Tuning the band gap of Zn2AlAgSe4 (I-42m) by share of Se replaced by S

Which share of Se replaced by S gives Zn2AlAgSe4 (I-42m) a band gap of 2.24 eV, within 0.04 eV? This is determined with r2SCAN in the unnamed code. The settings open to calculation are 0, 25, 50, 75 and 100 %, and no others.

The search starts at 0 %, with a result of 1.66 eV.

Because the first run, at the end of the range, already came out too low, the search moves to the remaining side and continues with 25 %: 1.84 eV.

A linear estimate through the last two results gives about 81 %. Nearest available is 75 %: 2.22 eV.

The result is within the tolerance, and the search stops.